At which share of In replaced by Sn does Sc3InB (Pm-3m) have a mean nearest-neighbour distance of 2.522 Å, to within 0.001 Å? Calculations with PW91 in SIESTA are used to answer this. We can run the calculations at 0, 33.3, 66.7 and 100 %, and at no other settings.

Starting at 0 %, the calculation gives 2.535 Å. Starting from an end setting gave a result that is too high. The search therefore proceeds in the one direction left open, to 66.7 %, where the result is 2.521 Å. Being within the tolerance, this result concludes the search. For exactly 2.522 Å, the interpolated setting is about 61.9 %.